This search looked among 14 films that contain silicon for one with a minimum direct gap of 0.67 eV, within 0.10 eV, calculating one candidate after another with PBE in GPAW 26.7.0.

The table below lists the mean nearest-neighbour distance of each candidate, taken from earlier calculations.

\begin{tabular}{lrrr}
\hline
candidate & crystal structure & film & mean nearest-neighbour distance (Å) \\
\hline
Si2SeO3(0001) & – & 7 Å, Se at the surface & 1.711 \\
Si3Se2O4(100) & – & 8 Å, Se at the surface & 1.769 \\
Si2Sn3O10(001) & – & 8 Å, Si at the surface & 1.832 \\
MgSiO3(11-20) & R3c & 7.3 Å & 1.739 \\
HfTi2Si3C6(010) & Cm & 14.5 Å & 1.927 \\
Si2GeC(010) & Cm & 3.4 Å & 1.948 \\
TaSiC2(11-20) & P6\_3mc & 6.4 Å & 1.906 \\
Li2CdSiGe2(11-20) & R3m & 4.3 Å & 2.543 \\
Si2Pb(11-20) & P3m1 & 4.2 Å & 2.495 \\
HfSiTe4(110) & Cmc2\_1 & 7.6 Å & 2.681 \\
SiC(11-20) & P-6m2 & 10.8 Å & 1.715 \\
SiO2(100) & C222\_1 & 4.4 Å & 1.648 \\
ZnSiN2(010) & Pna2\_1 & 12.6 Å & 1.802 \\
Si3SnC4(11-20) & P3m1 & 8.1 Å & 1.879 \\
\hline
\end{tabular}

Previous results for films that contain silicon indicated that the minimum direct gap mostly fell as the mean nearest-neighbour distance rose, those with a larger mean nearest-neighbour distance having a smaller minimum direct gap. The search followed this.

Si3Se2O4(100) came first and gave a minimum direct gap of 3.60 eV.

Too high, so the search moved to a larger mean nearest-neighbour distance, choosing Li2CdSiGe2(11-20) at 2.543 Å. It gave 0.50 eV.

From the last two results, a linear estimate placed the target near a mean nearest-neighbour distance of 2.501 Å. The candidate closest to this, Si2Pb(11-20) with 2.495 Å, gave 0.73 eV.

Its result matched 0.67 eV within the tolerance, which made it the crystal looked for.